Among 10 crystals of four elements, one with a formation energy of -0.49 eV/atom is sought. The tolerance is 0.10 eV/atom. Calculations run one by one with CP2K 2026.2 and PBE. Earlier calculations provide the volume per atom for all candidates. The table gives them.

| candidate | structure | volume per atom (Å³) |
|---|---|---|
| HfNi2MoSi8 | P2/m | 15.126 |
| NaAlSi2O6 | C2/c | 10.442 |
| Sr2TiZnO6 | P4/mmm | 12.611 |
| AlInAsP | P3m1 | 25.047 |
| Al2In2Sb3As | Cmm2 | 31.622 |
| ScGaBN3 | P-3m1 | 11.104 |
| Al2In4Sb3P3 | P3m1 | 29.433 |
| La2AlPtPb2 | Imm2 | 28.242 |
| Sr2TaAlO6 | Fm-3m | 12.094 |
| Hf2SiGeSe2 | P-4m2 | 18.671 |

This search draws on earlier results for crystals of four elements. In those, the formation energy was mostly higher when the volume per atom was larger. The next candidate is chosen accordingly.

First, Al2In2Sb3As is calculated. It gives -0.19 eV/atom. The value is too high. The search moves to a smaller volume per atom. For Al2In4Sb3P3, with 29.433 Å³, the result is -0.19 eV/atom. This is above the target. The next candidate should have a smaller volume per atom. The choice is La2AlPtPb2 (28.242 Å³), which gives -0.52 eV/atom. This crystal is the one that was looked for.